# Determining the biaxial strain in the (10-10) plane that yields a target band gap in La2SeO2 (P-3m1)

The aim is to determine the biaxial strain in the (10-10) plane at which the band gap of La2SeO2 (P-3m1) reaches 2.253 eV to within 0.005 eV. The question is addressed through calculations with PBEsol in SIESTA 5.4.2. Runs were possible at -0.5, 0, +0.5 and +1 % only, and the discussion below is confined to these settings.

A first run is made at 0 %, yielding 2.347 eV. Because the value is too high and one run does not show which way to move, a second setting, +1 %, is tried. The result there is 2.255 eV. This lies within the tolerance, and the search therefore ends after two runs.